The question here is which of 10 films with (001) faces reaches an electron affinity of 2.508 eV, give or take 0.100 eV. We calculated the electron affinity one candidate at a time, using PBE+D3(BJ) in CP2K 2026.2. The geometries were relaxed first, using PBEsol, and then kept fixed for these calculations. Earlier calculations give us the band gap of each candidate, listed in the following table.

| candidate | crystal structure | film | band gap (eV) |
|---|---|---|---|
| Cd2P3I(001) | C2/c | 7.4 Å | 0.240 |
| Al2O3(001) | C2/m | 10.9 Å | 2.816 |
| Sr4H7Br(001) | – | 14 Å, Br at the surface | 3.270 |
| SrH2(001) | – | 14 Å, H at the surface | 3.023 |
| KSbO2(001) | C2/c | 6.9 Å | 1.891 |
| Sr4H7F(001) | – | 14 Å, F at the surface | 3.136 |
| Mg3Zn2O5(001) | Immm | 22.5 Å | 1.404 |
| Ge2SnO6(001) | C2/c | 10.6 Å | 1.123 |
| Sn(001) | diamond | 16.4 Å, H-capped | 0.256 |
| Ge3Sn(001) | C2/m | 7.2 Å, H-capped | 1.068 |

Among films with (001) faces, earlier results show that a smaller electron affinity is mostly found where the band gap is larger. This guided our choice.

The first candidate is Ge3Sn(001), and its electron affinity comes out as 3.811 eV. This is too high, so next we tried a crystal with a larger band gap: KSbO2(001), whose band gap is 1.891 eV. It gives 2.526 eV. This matches 2.508 eV within the tolerance, so the search is over.